At which share of Mn replaced by Nb does the Poisson's ratio of Mn3Ge (Pm-3n) reach 0.3425, within 0.0030? I answer this with PBEsol calculations in the unnamed plane-wave code. You can choose among 0, 33.3, 66.7 and 83.3 %, since these are the settings at which runs can be done.

I begin with 66.7 %, which yields 0.2993. I am below the target and do not yet know in which direction to go. At 33.3 % I get 0.3158. That step was in the right direction, though too small. At 0 %, further along, I get 0.3441. The result lies within the tolerance, so I am done after three runs.